Finding the pressure that gives LiNiSO (R3m) the wanted mean nearest-neighbour distance

Our goal here: a mean nearest-neighbour distance of 2.0558 Å for LiNiSO (R3m), within 0.0030 Å, by choosing the right pressure. All runs are done with PBEsol in VASP. You can pick from 0, 4, 8 and 16 GPa, and no other settings are possible for the runs.

Starting at 4 GPa, we obtain 2.0368 Å. A value that is too low has to be corrected, and because pressure usually brings the atoms closer together, the correction means going to 0 GPa. That run gives 2.0549 Å. This value is close enough to the target, and we stop after two runs.